## Minimum direct gap of BeSe (zinc blende) as a function of pressure

The question is what pressure brings the minimum direct gap of BeSe (zinc blende) to 4.07 eV, give or take 0.04 eV. It is settled by PBEsol calculations in the unnamed plane-wave code. No setting other than -2, -1, 0, 0.3, 0.7, 1.5, 3, 5, 7.5 and 10 GPa can be run.

The search begins at 0 GPa, which gives 4.28 eV. Too high. The direction is not yet known, so a second run is made at 0.7 GPa. It gives 4.35 eV. On a linear estimate the target lies at about -2.10 GPa. The nearest setting that can be used is -2 GPa. It gives 4.09 eV. That is within the tolerance, so the search ends here.